The question here is at which biaxial strain in the (001) plane the volume per atom of AlNi (CsCl type) reaches 12.122 Å³, to within 0.006 Å³. We answer it with PBE calculations in Quantum ESPRESSO. Runs were not possible at arbitrary settings. We could use -1, -0.5, 0, +0.5 and +1 % and no others.

A first run at −0.5 % returns 12.094 Å³. The result so far is too low. Since stretching a crystal usually gives it more volume, the next setting should lie on the side that corrects this, so we ran 0 %, which gave 12.122 Å³. This result meets the target within the tolerance, so we stopped the search at this point.